This page records a search for the biaxial strain in the (001) plane that brings the volume per atom of PdPtSi2 (Pmn2_1) to 15.133 Å³ (tolerance 0.030 Å³), using PBE in VASP 6.6.1. Runs are possible at -3, -2, -1 and 0 % and at no other settings.

At 0 % the result is 15.212 Å³. The result so far is too high. Since stretching a crystal usually gives it more volume, I moved to -1 %, which gives 15.069 Å³. No available setting hits the target. The results for -1 % and 0 % bracket 15.133 Å³, yet both miss the tolerance. I note -1 % as the closest, at 15.069 Å³, and a linear interpolation puts the target at roughly -0.6 %.